The exercise asked at which biaxial strain in the (10-10) plane the minimum optical phonon frequency of CoRh (WC type) reached 147.53 cm⁻¹, within 1.00 cm⁻¹. Calculations with PBEsol in the unnamed plane-wave code were used to answer it. The available settings were -2.4, -1.2, 0, +1.2 and +2.4 %, and no calculations were made between or beyond them.

At 0 %, the first calculation gave 161.60 cm⁻¹.

The value was too high. Since one run could not tell us the direction, we tried +2.4 % next and obtained 147.12 cm⁻¹.

This fell within the tolerance, so the search was complete after two runs.